A target minimum direct gap among crystals that contain chlorine

Goal: find, among 12 crystals that contain chlorine, a crystal whose minimum direct gap is 0.59 eV within 0.10 eV. Calculations use PBE in GPAW, one candidate at a time. From earlier runs, the formation energy of each candidate is as follows.

| candidate | structure | formation energy (eV/atom) |
|---|---|---|
| CsPbCl3 | Pnma | −1.572 |
| SrMgCl4 | P4/mmm | −2.020 |
| CsPbCl3 | cubic perovskite | −1.568 |
| Pb2ClOF | Cmme | −1.579 |
| BaCl2 | Pnma | −2.601 |
| CsSnI2Cl | Pmmm | −1.184 |
| Mg4PCl5 | P-62m | −1.503 |
| LiAgCl2 | R-3m | −1.131 |
| CaCl2 | fluorite | −2.397 |
| SrPbCl4 | R-3m | −1.871 |
| CsRbCl8 | Pc | −0.895 |
| Cu3BrCl2 | Immm | −0.209 |

Guiding the choice: in earlier results for crystals that contain chlorine, those with a higher formation energy mostly had a smaller minimum direct gap.

1. The search starts with CaCl2, whose minimum direct gap comes out at 4.87 eV.
2. Above target, so the next pick is Cu3BrCl2, whose formation energy, −0.209 eV/atom, is higher. Result: 0.59 eV.

This is the crystal we were looking for, so the search stops here.